Goal: find the share of Y replaced by Pb that gives YS (rock salt) a lattice parameter a of 5.570 Å, to within 0.020 Å. Method: PBEsol in VASP. Only 0, 25, 50, 75 and 100 % can be used as settings.

We start at 50 %. The result is 5.695 Å.

That is above the target. A single run cannot tell the direction, so we also try 100 %. It gives 5.903 Å.

A straight line through the last two runs reaches the target at about 20 %. The nearest available setting is 25 %. It gives 5.575 Å.

That is close enough to 5.570 Å. We stop here.

All runs so far are collected in the table below, in order.

| share replaced (%) | a (Å) |
|---|---|
| 50 | 5.695 |
| 100 | 5.903 |
| 25 | 5.575 |